This search determines the pressure that gives SnPbTeS (P4/mmm) a lattice parameter a of 4.388 Å within 0.005 Å. Each run is an optB88-vdW calculation in CP2K 2026.2. Only the following settings can be computed: 0, 1, 2 and 3 GPa.

The first run, at 0 GPa, gives 4.479 Å. The value so far is too high. Since pressure usually shortens the lattice parameters, the next setting is 1 GPa, which gives 4.446 Å. From a straight line through the two latest points, the target lies at about 2.8 GPa. At 3 GPa, the nearest setting, the result is 4.388 Å. The result lies close enough to the target of 4.388 Å, so no further run is needed.

The following table gives every run described above, in chronological order.

```
pressure (GPa)  a (Å)
0               4.479
1               4.446
3               4.388
```